At which pressure does the volume per atom of Au2S (Pn-3m) reach 24.0 Å³, within 0.1 Å³? Calculations with PBEsol in VASP answer this. Each candidate setting must come from this list: 0, 1, 2 and 4 GPa.

The first run, at 4 GPa, gives 22.9 Å³.

The value so far is too low. Since pressure lowers the volume per atom, the next run moves to 1 GPa, which gives 23.6 Å³.

A linear estimate places the target around −0.7 GPa. We take the nearest setting, 0 GPa, and obtain 23.9 Å³.

This one is within the tolerance, and the search finishes.